Which biaxial strain in the (0001) plane gives HfTi4CN4 (R3m) the mean nearest-neighbour distance I want

Goal: a mean nearest-neighbour distance of 2.136 Å for HfTi4CN4 (R3m), within 0.001 Å, by adjusting the biaxial strain in the (0001) plane. Calculations: PET-OMat-S, UPET. The only settings available for runs are -2.25, -1.5, -0.75 and 0 %.

At 0 % the result is 2.157 Å. The result so far is too high. Since stretching a crystal usually moves its atoms apart, I moved to -1.5 %, which gives 2.143 Å. By a straight line through the two latest results the target lies at about -2.25 %. At -2.25 %, the closest available, I get 2.136 Å. The target of 2.136 Å is met within the tolerance, and the search stops.